The question addressed was which of 16 crystals that contain molybdenum would have a formation energy of -0.160 eV/atom with a tolerance of 0.040 eV/atom. Calculations with PET-OMat-S in UPET were performed on one candidate at a time.

Earlier calculations had already provided the mean nearest-neighbour distance for each candidate, as shown below.

```
candidate	structure	mean nearest-neighbour distance (Å)
TaNbMoSi6	P222_1	2.562
RuMo	C2	2.649
AlCo8Mo3	R3m	2.454
TaNbMo2	Pmmm	2.774
Mo3Te	Fm-3m	2.799
ZrMo2N3	Immm	2.140
HfRuMoN3	I4mm	2.092
FeMoAs2	Pmn2_1	2.453
NiRu2Mo	P-6m2	2.616
TiV3Mo8	P-4m2	2.731
Al2Mo	P4/mmm	2.668
AlWMo2N4	Cm	1.920
TiMoN2	Cc	2.132
Ru3MoSi4	P-6m2	2.478
NbWMo2	Cmmm	2.740
VMoC2	P3m1	2.143
```

Earlier results for crystals that contain molybdenum showed that those with a larger mean nearest-neighbour distance mostly had a higher formation energy, and this guided the choice of candidates.

Starting with NiRu2Mo, the calculation gave 0.096 eV/atom.

To lower the result, a candidate with a smaller mean nearest-neighbour distance was selected, namely FeMoAs2 (2.453 Å). It gave -0.154 eV/atom.

The crystal was therefore the one sought, and the search concluded.